The aim is to find the strain along [110] under uniaxial stress giving TaC (rock salt) a density of 14.30 g/cm³, accurate to 0.01 g/cm³. Each run is a MACE-MPA-0 calculation in MACE. The runs are restricted to -0.8, 0, +0.8 and +1.6 %. No other settings can be used.

The search begins with a run at 0 %, giving 14.35 g/cm³.
The value so far is too high. Since stretching a crystal usually lowers its density, the next run moves to +0.8 %, which gives 14.30 g/cm³.
The result lies within the tolerance, which ends the search after two runs.